Among 9 crystals that contain arsenic, which one reaches a minimum direct gap of 0.34 eV, within 0.04 eV? We calculate the minimum direct gap with PBEsol in VASP 6.6.1, candidate by candidate.

Previous calculations already give one property for each candidate. That property is the volume per atom. The table shows it.

| candidate | structure | volume per atom (Å³) |
|---|---|---|
| AlGaAsP | Pmc2_1 | 21.49 |
| Ga5SbAs3P | Cm | 23.20 |
| Sr2AuAs | Heusler | 26.54 |
| CaAsO3 | Fm-3m | 11.65 |
| Al5InAs6 | Cm | 23.70 |
| SrBiAsO6 | P312 | 14.28 |
| BeSiAs2 | I-42d | 18.82 |
| AlGa2As2P | C2 | 21.87 |
| NaAs3H2O9 | P-1 | 11.72 |

We know something from earlier results. In crystals that contain arsenic, the minimum direct gap is mostly smaller when the volume per atom is larger. The search uses this. We calculate CaAsO3 first. Its minimum direct gap is 1.78 eV. Too high. The next choice is Ga5SbAs3P, whose volume per atom is larger, at 23.20 Å³. Its result is 0.32 eV. This is the crystal we wanted. No further candidates are needed.